The task is to pick out, from 9 crystals that contain indium, one with a density of states near the Fermi level of 1.33 states/eV per atom within 0.04 states/eV per atom. The candidates are calculated singly with PBE in VASP 6.6.1.

The table below collects the mean nearest-neighbour distance of each candidate, taken from earlier calculations.

| candidate | mean nearest-neighbour distance (Å) |
|---|---|
| Ba2NdIn (Heusler) | 3.7748 |
| GaIn2SbAs2 (P3m1) | 2.6594 |
| Sc4GaIn (P-6m2) | 2.9238 |
| InCd2C (Cmcm) | 2.4934 |
| InNi2Sb (Pmn2_1) | 2.5641 |
| Ti4AlInC2 (P-6m2) | 2.3293 |
| Ca2InN (Cmcm) | 2.5329 |
| In3NiAg (P3m1) | 2.7427 |
| Al4In (R-3m) | 2.8595 |

Previous calculations on crystals that contain indium show a pattern: where the mean nearest-neighbour distance is larger, the density of states near the Fermi level is mostly higher as well. This steers our choice. The search opens with Ca2InN. Its density of states near the Fermi level is 0.30 states/eV per atom. Too low. Going to a larger mean nearest-neighbour distance, we tried Al4In (2.8595 Å) and got 0.44 states/eV per atom. That is too low, so we moved to a crystal with a larger mean nearest-neighbour distance: Sc4GaIn, at 2.9238 Å. It gives 1.34 states/eV per atom. This crystal meets the target of 1.33 states/eV per atom, which completes the search.